Locating the biaxial strain in the (0001) plane at which LaCuO2 (R-3m) reaches a set density

Using SIESTA with PBE, we vary the biaxial strain in the (0001) plane for LaCuO2 (R-3m) until its density comes to 5.24 g/cm³, within 0.01 g/cm³. Runs are possible only at -1.5, -0.75, 0, +0.75 and +1.5 %, so the answer is limited to these settings.

The first run, at +0.75 %, gives 5.19 g/cm³.

Setting 0 % is tried next and gives 5.24 g/cm³. The choice follows from the last result being too low, since stretching a crystal usually lowers its density. This is within the tolerance, so the search stops here.